For Al3GaSb4 (Pm), the share of Sb replaced by As is varied until the calculated lattice parameter b equals 4.25 Å within 0.02 Å. All runs use r2SCAN in VASP 6.6.1. Calculations are available only at the following settings: 0, 25, 50, 75 and 100 %.

A first calculation at 50 % yields 4.18 Å.

The value is too low, and one run alone does not indicate the direction of change. A second run at 100 % gives 4.00 Å.

From a straight line through the previous two points, the target should be reached at roughly 31 %. The next run, at 25 %, gives 4.26 Å.

The result is close enough to the target, and the search stops after three runs.